**Screening films that contain silicon for a given work function**

The question is which of 12 films that contain silicon has a work function of 5.022 eV, within 0.080 eV. The work function was calculated for one candidate at a time, with PBEsol in SIESTA 5.4.2.

Listed here is the mean nearest-neighbour distance of each candidate, as obtained in earlier calculations.

```
candidate        crystal structure                     film  mean nearest-neighbour distance (Å)
SrLa3Si4(001)                    –  12 Å, Sr at the surface                                 2.76
AlCo2Si2(10-10)              P-3m1                   10.2 Å                                 2.27
TiTaSi4(001)                     –   9 Å, Ta at the surface                                 2.54
Zr2PtSi(001)                     –   8 Å, Si at the surface                                 2.70
ZrTiSi2(100)                Pmn2_1                    3.7 Å                                 2.52
TiSi2(001)                    Cmcm                    8.9 Å                                 2.48
NiSi2P3(010)                  Imm2                   11.1 Å                                 2.25
Ni4Au2SiSn(110)                  –   9 Å, Si at the surface                                 2.47
PdPtSi(100)                  I-4m2                   10.1 Å                                 2.42
HfTiNi2Si4(001)                  –  10 Å, Hf at the surface                                 2.35
TiVSi4(010)                   Amm2                    7.0 Å                                 2.45
Ti2ZnSi(110)                  Pmmm                    4.5 Å                                 2.63
```

For films that contain silicon, previous results indicate that the mean nearest-neighbour distance and the work function tend to move in opposite directions: where the mean nearest-neighbour distance is larger, the work function is mostly smaller. This informs the order of candidates.

The first candidate is Zr2PtSi(001), with a calculated work function of 3.715 eV. Since the result is below the target, I chose a crystal with a smaller mean nearest-neighbour distance, namely Ni4Au2SiSn(110) (2.47 Å), which gave 5.019 eV. The result agrees with 5.022 eV, which identifies this crystal as the one sought.